## Target change in volume per atom for Sr3Hf2O7 (I4/mmm): search over the pressure

This page records a search for the pressure that gives Sr3Hf2O7 (I4/mmm) a change in volume per atom of −4.63 %, within 0.20 %. All runs were made with PET-MAD-S 1.6 in UPET 0.3.1. Runs may be carried out at 2.5, 5, 7.5 and 10 GPa, and at no other settings.

The first run is made at 5 GPa, and −3.24 % is obtained. The value is too high. Since the direction is not yet known, 10 GPa is tried next, and −6.00 % is obtained.

A straight line through the last two runs reaches the target at about 7.5 GPa. The nearest available setting, 7.5 GPa, gives −4.67 %. The result lies close enough to the target, and no further runs are needed. In total, three runs were made.